Search among crystals of three elements for a wanted mean nearest-neighbour distance

One candidate at a time, the mean nearest-neighbour distance is calculated with PBEsol in VASP until one of 10 crystals of three elements gives 2.4415 Å within 0.0300 Å.

The table gives the known mean atomic mass of each candidate.

```
candidate  structure  mean atomic mass (u)
Mg3CdF8         Amm2                    28
NbSi2C3        I-4m2                    31
Hf2Ti3N5        Immm                    57
Ga4SbAs3       I-42m                    78
TaCu3Te4       P-43m                   110
Hf3Ti5Si8       Pmm2                    62
Al2CoNi       Pmn2_1                    43
Zr3TiSe8        Pmm2                    79
ScAlO3           R-3                    24
Si5Sn3C6         R3m                    41
```

Guide for the search: in crystals of three elements, earlier results pair a higher mean atomic mass mostly with a larger mean nearest-neighbour distance.

Run 1: Hf3Ti5Si8. Result 2.6023 Å. The result is too high. The next candidate is Al2CoNi, with a lower mean atomic mass of 43 u. It gives 2.4250 Å. This crystal meets the target within tolerance, found after two runs. End of search.